Which of 10 films with (010) faces has an ionisation energy of 5.10 eV, within 0.08 eV? We calculate the ionisation energy one candidate at a time with RPBE in GPAW. The crystal structures were relaxed beforehand with PBEsol.

Below, each candidate is given with its band gap from prior calculations.

```
candidate        crystal structure    film  band gap (eV)
Ta2O5(010)                    Pmmn  19.5 Å            0.8
AlInAsP(010)                    Cc   4.1 Å            2.0
GaIn2As2P(010)                  Cm   6.2 Å            0.5
AlGa3As2P2(010)                 Cm   5.9 Å            0.4
GeSnO4(010)                   Cmmm   9.8 Å            1.0
AlGa2Sb3(010)                 Imm2  19.5 Å            0.6
TiGeO4(010)                   Cmmm  12.9 Å            1.4
HfTiO4(010)               P2_12_12   7.6 Å            2.6
BaCSNCl(010)                P2_1/m   6.9 Å            3.8
AlIn2P3(010)                  Imm2   6.1 Å            0.7
```

Prior data on films with (010) faces link a larger band gap with a higher ionisation energy in most cases. This relation directs the search. Starting with GeSnO4(010), we obtain an ionisation energy of 6.98 eV. This is too high, so a crystal with a smaller band gap follows: AlGa3As2P2(010), with 0.4 eV. It gives 5.12 eV. This is the crystal sought, and the search ends after two runs.